This search looks for the share of Pb replaced by Sn that gives Na2In3Pb3 (Pmmm) a mean nearest-neighbour distance of 3.326 Å, within 0.006 Å. All runs use PBE in VASP. The choice is limited to 0, 33.3, 66.7 and 100 %. Runs at other settings are not possible.

At 100 %, the first calculation gives 3.316 Å. An extreme setting was used for the first run. The value it gave was too low. The search can only move one way from there. 33.3 % came next. It gave 3.350 Å. The last two points on a straight line give about 80 % for the target. The run goes to 66.7 %, the nearest option, and gives 3.344 Å. The target of 3.326 Å is not met by any setting. It lies between the results for 66.7 % and 100 %. Both miss the tolerance. 100 % gives the closest value, 3.316 Å. Interpolation suggests about 88 %.